### Screening crystals of four elements for a chosen formation energy

Task: among 8 crystals of four elements, find one whose formation energy is -0.41 eV/atom, within 0.10 eV/atom. Candidates are computed one after another. We use PBEsol in the unnamed code. The mean nearest-neighbour distances below are taken from earlier calculations, one per candidate.

```
candidate    structure  mean nearest-neighbour distance (Å)
ScAl3Ga4O12         P1                               1.8361
TaV2WO8           Cmm2                               1.9373
Cd3HgTeS3           Cm                               2.5626
W2MoSiGe5           C2                               2.6069
Zn6Te2Se3S          P1                               2.4583
Ba2TiSnO6         Amm2                               2.1178
Hf2SiSnO8         Immm                               1.9071
VHgPb3P4         P-43m                               2.5467
```

Among crystals of four elements, a larger mean nearest-neighbour distance mostly goes with a higher formation energy. Earlier results show this. We use it to pick the next candidate.

ScAl3Ga4O12 is calculated first. Its formation energy is -2.54 eV/atom.

The result lies below the target. So we move to a larger mean nearest-neighbour distance. Zn6Te2Se3S, with 2.4583 Å, gives -0.44 eV/atom.

This matches the target of -0.41 eV/atom. The crystal sought is found after two runs.